Looking for the biaxial strain in the (001) plane that puts the minimum direct gap of AlGaCu2S4 (I-4) at 0.98 eV to within 0.01 eV, using PBE calculations in GPAW. The available settings are limited to 0, +0.75, +1.5 and +2.25 %, and the answer must be sought among these.

First run at +0.75 %: 1.01 eV. That is too high, and one run doesn't show which way to go, so we tried +2.25 % next. It gives 0.95 eV. Going by a linear estimate, about +1.50 %. The nearest setting is +1.5 %, giving 0.98 eV. This falls within the tolerance of the target, and the search ends after three runs.